At what biaxial strain in the (100) plane does GaCuW2O8 (C2/c) arrive at an effective hole mass of 1.877 mₑ, give or take 0.010 mₑ? The search below answers this with PBEsol calculations in VASP 6.6.1. Because runs can only be performed at -2, -1, 0, +1 and +2 %, the question comes down to choosing among these settings.

A first calculation at 0 % yields 1.984 mₑ. The result lies above the target. To find out which way to go, a second run is made at −2 %, and it gives 1.881 mₑ. This is within the tolerance of the target value, so no further runs are needed.